# HfB2 (P6/mmm): adjusting share of Hf replaced by Nb to obtain a required Poisson's ratio

The aim is to find the share of Hf replaced by Nb at which HfB2 (P6/mmm) attains a Poisson's ratio of 0.1329 (tolerance 0.0040). Calculations with PBEsol in VASP are used to answer this. The runs were restricted to 0, 25, 50, 75 and 100 %, and no other settings can be evaluated.

The run at 25 % returns 0.1578.

The first value lies above the target. To determine which way to proceed, a second calculation is made at 0 %, giving 0.1337. The target is thereby reached within the tolerance, which ends the search after a total of two runs.